Control of the in-plane stress of CrWSi2Ge2 (Amm2) by biaxial strain in the (100) plane

We sought the biaxial strain in the (100) plane at which the in-plane stress of CrWSi2Ge2 (Amm2) reaches -11.7 GPa, within 1.0 GPa, using r2SCAN calculations in the unnamed code. Calculations are available only at -2, -1, +1 and +2 %.

A first calculation at -1 % yielded -5.2 GPa.

So far the result is too high. It is known that more stretching needs more tensile stress. The search therefore moves to -2 %. There the value is -11.1 GPa.

This meets the tolerance. In total, the search required two runs.